## Crystals of space group I-4 that contain sulfur: screening by longitudinal speed of sound

Search among 8 crystals of space group I-4 that contain sulfur for one with a longitudinal speed of sound of 3.89 km/s, with a tolerance of 0.07 km/s. The longitudinal speed of sound of each candidate is calculated in turn, with PBEsol in SIESTA 5.4.2. Previous calculations give these volumes per atom for the candidates.

| candidate | volume per atom (Å³) |
|---|---|
| LiAgB2S4 | 15.34 |
| ZnInCdCuS4 | 21.57 |
| NiCu2PbS4 | 19.37 |
| AlPS4 | 21.82 |
| Cd4TeSeS2 | 27.37 |
| GeSnS4 | 25.46 |
| BiPS4 | 23.11 |
| HfTiS4 | 25.53 |

Within crystals of space group I-4 that contain sulfur, earlier results mostly pair a larger volume per atom with a lower longitudinal speed of sound. The selection follows this.

A first calculation on HfTiS4 returns 2.55 km/s. Below target, so the next pick is ZnInCdCuS4, whose volume per atom, 21.57 Å³, is smaller. Result: 4.66 km/s. A linear estimate from the last two results places the target near a volume per atom of 23.02 Å³. The closest remaining candidate is BiPS4 (23.11 Å³), which gives 3.60 km/s. The two most recent results, joined by a straight line, point to a volume per atom of roughly 22.69 Å³. AlPS4, with 21.82 Å³, is the nearest remaining candidate, and its calculation gave 4.64 km/s. Search closed without a result. The target was 3.89 km/s, and from the completed runs and the search rule the volume per atom needed falls between 21.82 Å³ and 23.11 Å³. For the candidates still untried, every volume per atom lies outside that range. BiPS4's result of 3.60 km/s came closest.